We look among 10 crystals that contain gallium for one with an effective electron mass of 0.05 mₑ, to within 0.01 mₑ. Each candidate is calculated separately with r2SCAN in VASP. The table below lists the band gap of each candidate, taken from earlier calculations.

| candidate | band gap (eV) |
|---|---|
| Sc3AlGa2N6 (Cm) | 2.6 |
| Al3Ga3Sb2As4 (Cm) | 1.0 |
| GaIn3N4 (Pc) | 0.4 |
| Y2GaTlO6 (R3) | 2.0 |
| AlGa2In3As2P4 (Cm) | 1.1 |
| Al3GaSb2As2 (P3m1) | 0.4 |
| ScGaCu2O4 (Imm2) | 1.7 |
| AlGaO3 (R-3c) | 3.7 |
| Ga3InHg2Se8 (C2) | 1.2 |
| Ga2In4As5P (Cm) | 0.4 |

Earlier results for crystals that contain gallium show that those with a larger band gap mostly have a larger effective electron mass. We use this to guide the choice of the next candidate.

The calculation for Y2GaTlO6, our first candidate, returns 0.39 mₑ. Since the value is too high, the next choice is GaIn3N4, whose band gap of 0.4 eV is smaller. It yields 0.05 mₑ. This is close enough to the target, and the search among the candidates ends here after two runs.